### Target density of states near the Fermi level for W (bcc): a search over thickness of a film with (111) faces

The question addressed is which thickness of a film with (111) faces gives W (bcc) a density of states near the Fermi level of 0.94 states/eV per atom to within 0.06 states/eV per atom. The answer comes from a series of PBEsol calculations in VASP. No runs can be made between the listed settings, which are 3.6, 7.3, 10.9 and 14.6 Å.

At 10.9 Å, the starting point, the result is 0.48 states/eV per atom. Because the result is too low and one run cannot tell which way to go, 3.6 Å is tried as a second setting, giving 1.68 states/eV per atom. The results at 3.6 Å and 10.9 Å lie on opposite sides of the target. The run at 7.3 Å, placed between them, returns 0.91 states/eV per atom. This meets the target within the allowed tolerance, and the search ends with three runs in total.